The volume per atom of Sc2TaNbO8 (Pnc2) is to be brought to 12.159 Å³, within 0.040 Å³, by choosing the biaxial strain in the (001) plane. MACE-MPA-0 calculations in MACE are used. The possible settings are -1.2, 0, +1.2 and +2.4 %. Values between them were not calculated.

The first run, at 0 %, gives 11.889 Å³. So far the value was too low. The search moved to +2.4 % because stretching a crystal usually gives it more volume. This run gave 12.233 Å³. The target lies between the results at 0 % and +2.4 %. The next run is at +1.2 %, between the two. It gives 12.058 Å³. The search found no setting within the tolerance. The target of 12.159 Å³ falls between the results for +1.2 % and +2.4 %. No setting lies between these two. The best result is that for +2.4 %, 12.233 Å³. A linear estimate puts the target at about +1.9 %.

Each run described above is listed below. The rows follow the order of the runs.

```json
[
  {"strain (%)": 0, "volume per atom (Å³)": 11.889},
  {"strain (%)": 2.4, "volume per atom (Å³)": 12.233},
  {"strain (%)": 1.2, "volume per atom (Å³)": 12.058}
]
```